A target mean nearest-neighbour distance and where to find it among crystals that contain silicon

Here 13 crystals that contain silicon are checked one at a time for a mean nearest-neighbour distance of 2.5509 Å, to within 0.0200 Å, using MACE-MPA-0 in MACE.

The mean atomic mass of every candidate is already known and listed below.

```
candidate           mean atomic mass (u)
Zr2SiGeSe8 (Pmmm)                   76.2
Zr2Ta5NbSi4 (Cmm2)                 107.7
VCo3Ni2SiGe2 (Pm)                   57.6
Ti2Ta2Si3Ge (Pmm2)                  76.8
Ga4SiPb (R3m)                       85.7
PtIr3Si2Ge2 (Pm)                   121.6
SiSn3C2 (P3m1)                      68.0
PtSi (I-4m2)                       111.6
TiCo6SiGe5 (P6mm)                   61.0
Si9Ge2Sn (P31m)                     43.1
FePtSiGe (P2_1)                     87.9
Hf2SiGeO8 (P2/c)                    48.8
Ti2WSi2Ge4 (C2)                     69.6
```

In earlier results for crystals that contain silicon, the mean nearest-neighbour distance was mostly larger where the mean atomic mass was higher. This helps decide which candidate to try.

The first candidate is VCo3Ni2SiGe2. Its mean nearest-neighbour distance comes out at 2.3354 Å. Since the result is too low, we turn to Ti2Ta2Si3Ge, which has a higher mean atomic mass (76.8 u). It gives 2.5442 Å. This crystal meets the target, and we stop.